Using VASP 6.6.1 with MS1, candidates among 9 crystals that contain antimony are calculated one by one until one has a mean nearest-neighbour distance of 2.37 Å, within 0.01 Å. Already available for all candidates is the mean atomic mass:

```
candidate   structure  mean atomic mass (u)
CoSb           P6/mmm                    90
Be2SiSnSb4        I-4                    81
Al6SbAs3P2       P3m1                    48
BaSrSb2O6          Cm                    56
Ga3SbAs2        I-4m2                    80
In6SbAs3P2       P3m1                    91
Ga6SbAs3P2       P3m1                    69
BaCuSb       P6_3/mmc                   108
BiSbSeO2         Cmmm                    88
```

For crystals that contain antimony, earlier results link a higher mean atomic mass with a larger mean nearest-neighbour distance in most cases. Candidates are picked with this in mind. Starting with In6SbAs3P2, the mean nearest-neighbour distance comes out at 2.63 Å. The result is above target. Next comes Ga6SbAs3P2, whose mean atomic mass is lower at 69 u, and it gives 2.43 Å. Drawing a straight line through the two latest points gives a mean atomic mass of roughly 62 u. BaSrSb2O6, with 56 u, is nearest and yields 2.16 Å. Closest so far: Ga6SbAs3P2, at 2.43 Å. The search rule and the results point to a mean atomic mass from 56 u to 69 u for the wanted crystal, and no untried candidate has one in that range. Search closed after three runs with no crystal found.